### Al5As2P3 (R3m): mean nearest-neighbour distance as controlled by strain along [0001] under uniaxial stress

Target: a mean nearest-neighbour distance of 2.401 Å ± 0.002 Å for Al5As2P3 (R3m). The setting varied is strain along [0001] under uniaxial stress, and each run is a PBE calculation in the unnamed plane-wave code. The available settings are limited to -1, 0, +1 and +2 %.

Starting at 0 %, the value obtained is 2.406 Å. It is known that stretching a crystal usually moves its atoms apart. As the value at this point was too high, -1 % was chosen next and returned 2.398 Å. No setting meets the target. The results for the neighbouring settings -1 % and 0 % lie either side of 2.401 Å, but neither falls within the tolerance. The closer of the two is -1 %, at 2.398 Å, and a straight line between them reaches 2.401 Å at about -0.6 %.